The aim was to find the biaxial strain in the (10-10) plane for which Sc3AlN4 (R-3m) has a band gap of 0.29 eV, to a tolerance of 0.01 eV. Calculations were carried out with PBE in SIESTA. Runs are available at -0.75, 0, +0.75 and +1.5 % and at no other settings.

An initial calculation at -0.75 % returned 0.22 eV. An extreme setting was used for the first run, and its value fell short of the target. The remaining candidates therefore all lay to one side of it. Moving to +0.75 % gave 0.29 eV. The result is within the tolerance, and no further runs were needed. In total the search took two runs.